## Finding the biaxial strain in the (0001) plane at which WMoSe2S2 (P3m1) has a desired strain normal to the plane

This study addressed the biaxial strain in the (0001) plane required for a strain normal to the plane of −0.433 % in WMoSe2S2 (P3m1), within 0.090 %. The strain normal to the plane was calculated with PBE+D3(BJ) using the unnamed code. Only the settings -2.4, -1.2, +1.2 and +2.4 % were available for the calculations.

The starting point was −1.2 %, with a result of 0.442 %. The next step followed from the fact that a crystal that is stretched in a plane usually gets thinner across it. Given that the value so far was too high, +2.4 % was evaluated and produced −0.842 %. A linear estimate from the last two runs placed the target near +1.3 %. The run at +1.2 %, the closest available setting, yielded −0.426 %. The target of −0.433 % was thus met within the tolerance, and no further runs were made.